In this exercise we ask at which pressure the lattice parameter c of ThBi2 (P4/nmm) reaches 9.18 Å, within 0.01 Å. We answer the question with PBEsol calculations in the unnamed code. Only 0, 1, 2 and 4 GPa are available as settings for the runs, and any answer must be chosen from among them.

Our first run is at 4 GPa, and it comes out at 8.96 Å. Our current result is too low, and we know that pressure usually shortens the lattice parameters. This tells us which side of the range to search, and the next run, with 1 GPa, gives 9.12 Å. A straight line through the last two runs reaches the target at about -0.1 GPa. The nearest available setting is 0 GPa, and it gives 9.18 Å. That is close enough to the target of 9.18 Å, and the search stops after three runs.